I want to know at what pressure the lattice parameter b of HfCd4SnO8 (P2/m) comes to 3.1727 Å, within 0.0020 Å, and I determine this from r2SCAN calculations run in VASP 6.6.1. Only the following settings can be run: 0, 2.5, 5 and 7.5 GPa.

At 0 GPa the result is 3.2083 Å. It is known that pressure usually shortens the lattice parameters. The value I have is too high, so I stepped to 5 GPa on the appropriate side and obtained 3.1837 Å. A straight line through the last two runs reaches the target at about 7.2 GPa. The nearest available setting is 7.5 GPa, which gives 3.1726 Å. This value is acceptable, and I stopped the search.